The aim is to find a crystal among 12 crystals that contain vanadium whose maximum zone-centre phonon frequency without LO shift is 587.2 cm⁻¹, accurate to 10.0 cm⁻¹. Candidates are run one at a time with MACE-MPA-0 in MACE. The table below lists the bulk modulus for each candidate, taken from earlier calculations.

```
candidate,structure,bulk modulus (GPa)
NbVBC,R3m,280.23
TaNbVC3,P3m1,316.88
V2CoNiSi2,P-4m2,185.22
V6PdSi,Pm-3,171.02
HfVO4,R-3m,260.18
VCoNiSi3,R3m,157.19
Ta2VN3,P-62m,401.93
V2FeMo,Heusler,273.31
V4CN3,Cmmm,293.85
TiVN,P4/nmm,212.46
TiNbV2Si8,Pmm2,145.09
VCr2WN4,P3m1,270.17
```

Previous results for crystals that contain vanadium point to a trend: a higher bulk modulus mostly comes with a higher maximum zone-centre phonon frequency without LO shift. The search follows this trend.

The first candidate is HfVO4, and its maximum zone-centre phonon frequency without LO shift comes out as 559.3 cm⁻¹.

The result is too low. Choosing a higher bulk modulus, we take V2FeMo, whose bulk modulus is 273.31 GPa, and get 256.4 cm⁻¹.

Contrary to the rule of thumb, V2FeMo takes us further from the target. The bulk modulus evidently does not decide everything, and we carry on. Since the value is too low, a crystal with a higher bulk modulus comes next. That is Ta2VN3, at 401.93 GPa, and it yields 600.5 cm⁻¹.

The result is too high. Choosing a lower bulk modulus, we take TaNbVC3, whose bulk modulus is 316.88 GPa, and get 637.6 cm⁻¹.

With TaNbVC3, the result moves further from the target rather than closer, so the bulk modulus alone cannot guide the search. We keep going. Since the value is too high, a crystal with a lower bulk modulus comes next. That is V4CN3, at 293.85 GPa, and it yields 579.3 cm⁻¹.

The result meets the target of 587.2 cm⁻¹, so this is the crystal we wanted.